# Selection among crystals that contain oxygen by band gap

Calculations with PBE in GPAW are used to find, among 11 crystals that contain oxygen, one with a band gap of 2.503 eV within 0.200 eV. Each calculation treats a single candidate. Before these calculations, the structures were relaxed with PBEsol.

Known values of the mean atomic mass for the candidates are as follows.

```
candidate                  mean atomic mass (u)
SiGeN2O (P1)                                 29
MgZnO2 (R-3m)                                30
Ge2OF5 (C2/m)                                32
BaSn2PbO6 (Imm2)                             68
CsHSO4 (P2_1/c)                              33
GeO2 (P6_3/mmc)                              35
ZrHfVO6 (P3m1)                               46
SeO2 (P4_32_12)                              37
InPbO3 (cubic perovskite)                    74
BaSrTi2O6 (P4/mmm)                           42
TiWO5 (I4mm)                                 45
```

The selection relies on a trend found earlier for crystals that contain oxygen: a higher mean atomic mass mostly accompanies a smaller band gap.

The first calculation, for TiWO5, yields a band gap of 0.749 eV. This is too low, so a crystal with a lower mean atomic mass is taken next: MgZnO2, with a mean atomic mass of 30 u. It gives 2.664 eV. Since this crystal matches the target of 2.503 eV, the search concludes with it.